The following question is considered: at which biaxial strain in the (0001) plane is a mean nearest-neighbour distance of 2.8761 Å obtained for LaPrCl6 (P-6), within 0.0008 Å? It is answered by calculations with PBEsol in VASP 6.6.1. The settings open to calculation are restricted to 0, +0.8, +1.6 and +2.4 %.

The search is begun at +2.4 %, where 2.8713 Å is obtained. The first run was made at the outermost setting available, and the value it gave lies below the target. Only settings on one side therefore remain, and the next run is made at +1.6 %, which gives 2.8764 Å. This value lies within the tolerance of the target, so the search is concluded after two runs. Interpolated between the runs, the setting for exactly 2.8761 Å is about +1.647 %.